This experiment searches 11 crystals that contain gallium for a band gap of 1.08 eV, allowing 0.10 eV either way. Each candidate is calculated separately with AM05, using Quantum ESPRESSO 7.5. Structural relaxation was not part of these runs. It had been done before, with r2SCAN. Known values of the mean atomic mass for the candidates are as follows.

| candidate | structure | mean atomic mass (u) |
|---|---|---|
| Sc5GaAs6 | P4/mmm | 62 |
| GaBP2 | P-4m2 | 36 |
| Al3Ga2As3P2 | R3m | 51 |
| AlGa4As3N2 | R3m | 56 |
| Ga2BN3 | R3 | 32 |
| Na3GaF6 | Fm-3m | 25 |
| Al2GaAg3O6 | C2/m | 45 |
| ZnGa2GeO6 | P-6m2 | 37 |
| AlGaFe2Co4 | P4/mmm | 56 |
| Al3GaInP5 | R3m | 42 |
| GaAgO2 | R-3m | 52 |

Among crystals that contain gallium, a higher mean atomic mass has mostly gone together with a smaller band gap in earlier results. The search uses this as a guide.

We start with Ga2BN3. Its band gap comes out as 2.57 eV.

The result lies above the target, which points to a higher mean atomic mass. The next candidate is Al3GaInP5, with 42 u, and it gives 1.12 eV.

Al3GaInP5 meets the target of 1.08 eV with 1.12 eV, after two runs.